The goal is the strain along [0001] under uniaxial stress at which Al3SbAs2 (P3m1) has a band gap of 1.09 eV, to within 0.01 eV. Runs use r2SCAN+D3(BJ) in GPAW 26.7.0. The calculations can be run at -1.5, -0.75, 0, +0.75 and +1.5 % and at no other settings.

A first run at 0 % yields 1.07 eV. The result lies below the target. To find the direction, a second run at +1.5 % follows, giving 0.99 eV.

The result moved away from the target, and the next run goes the other way, to -1.5 %. It gives 1.12 eV. The last two runs, joined by a straight line, point to about -0.81 %. The closest setting we can use is -0.75 %, giving 1.10 eV. With this result inside the tolerance, the search is complete.